At which shear strain between [100] and [001] does the mean nearest-neighbour distance of TaSi2 (Fddd) reach 2.5396 Å, within 0.0005 Å? This is determined here through optPBE-vdW calculations in VASP. The runs were restricted to 0, +2.25, +4.5 and +6.75 %, and no other settings can be evaluated.

At 0 %, the initial calculation yields 2.5490 Å. An extreme setting was used for the first run, and the resulting value exceeded the target. The remaining settings all lie on one side of it. Of these, +4.5 % came next and gave 2.5417 Å. The straight line through the previous two results meets the target at about +5.8 %. Taking the nearest available setting, +6.75 %, the value obtained is 2.5393 Å. The target is thereby reached within the tolerance, which ends the search after a total of three runs.